The task is to find, among 10 crystals that contain tellurium, one with a maximum zone-centre phonon frequency without LO shift within 10.0 cm⁻¹ of 493.5 cm⁻¹. Each candidate requires a separate SevenNet-l3i5+D3(BJ) calculation in SevenNet 0.13.0.

The mean nearest-neighbour distance of each candidate is known from earlier calculations and is listed below.

| candidate | mean nearest-neighbour distance (Å) |
|---|---|
| Bi2Sb2Te5Se (Pm) | 2.96 |
| Y2TeO2 (I4/mmm) | 2.48 |
| CdTe (wurtzite) | 2.83 |
| Bi2Sb2Te3Se3 (Cm) | 2.90 |
| W3MoTe2Se6 (Pm) | 2.57 |
| Al4TeSe2S (P3m1) | 2.48 |
| Bi5SbTe5Se4 (Cm) | 2.95 |
| BeCd3Te2Se2 (P3m1) | 2.58 |
| As2Te3 (C2/m) | 2.75 |
| Zn3PbTe4 (P3m1) | 2.70 |

In earlier results for crystals that contain tellurium, the maximum zone-centre phonon frequency without LO shift mostly falls as the mean nearest-neighbour distance rises: a larger mean nearest-neighbour distance goes with a lower maximum zone-centre phonon frequency without LO shift. The candidates are chosen accordingly.

1. Zn3PbTe4 is calculated first. Its maximum zone-centre phonon frequency without LO shift is 183.2 cm⁻¹.
2. Since the value lies below the target, Y2TeO2 is chosen for its smaller mean nearest-neighbour distance of 2.48 Å. It yields 492.8 cm⁻¹.

The tolerance is met, and this crystal is the one looked for. The search took two runs.